At which biaxial strain in the (010) plane does the volume per atom of PtIrSi2 (P2_1/m) reach 14.89 Å³, within 0.01 Å³? We answer this with calculations using PET-MAD-S 1.6 in UPET. Only the following settings can be used in a run: 0, +0.5, +1 and +1.5 %.

At 0 %, the first run gives 14.74 Å³. The next run uses +1 % and gives 14.90 Å³. This choice follows from two facts: the value so far is too low, and stretching a crystal usually gives it more volume. This lies within the tolerance around the target, and the search is complete after two runs. An interpolation between the runs places exactly 14.89 Å³ at about +0.938 %.